For Li2ZnSnS4 (I-42m), the strain along [100] under uniaxial stress is sought that brings the transverse strain to -0.6 %, within 0.1 %, using r2SCAN calculations in VASP. The accessible settings are limited to -1.5, -0.75, +0.75 and +1.5 %.

Run one, at -1.5 %: 0.6 %.

The value so far is too high. Since a crystal that is stretched in one direction usually shrinks across it, the next run uses +0.75 %, which gives -0.3 %.

A straight line through the two latest results meets the target near +1.50 %, so the next run uses +1.5 % and gives -0.6 %.

This is within the tolerance, so the search ends.